Using SevenNet-0+D3(BJ) in SevenNet, we calculate the formation energy of 11 crystals of four elements one after the other until one reaches −1.42 eV/atom within 0.10 eV/atom.

The table below gives the known mean atomic mass of each candidate.

| candidate | mean atomic mass (u) |
|---|---|
| Lu2AsPO8 (I-4m2) | 48.65 |
| Al2GaInSe6 (R3) | 71.23 |
| In2Sb2Te5Se (R3m) | 119.01 |
| AlInCu2O4 (C2/m) | 41.61 |
| Bi5AsTe5Se4 (P3m1) | 138.25 |
| PrBiTe2Cl2 (P4mm) | 112.67 |
| Zr2TiVS8 (P-3m1) | 44.81 |
| TaPbSbO6 (F-43m) | 67.32 |
| LaLuAl2O6 (I-42m) | 46.38 |
| Hf2SiSnO8 (Imm2) | 52.65 |
| LuAl2GaO6 (C2/m) | 39.47 |

Within crystals of four elements, a crystal with a higher mean atomic mass mostly also has a higher formation energy, according to earlier results. The choice of the next candidate rests on this.

We begin with Bi5AsTe5Se4, which gives −0.27 eV/atom. Too high a value calls for a lower mean atomic mass. With 112.67 u, PrBiTe2Cl2 fits, and its calculation yields −1.36 eV/atom. This crystal matches the target −1.42 eV/atom and ends the search after two runs.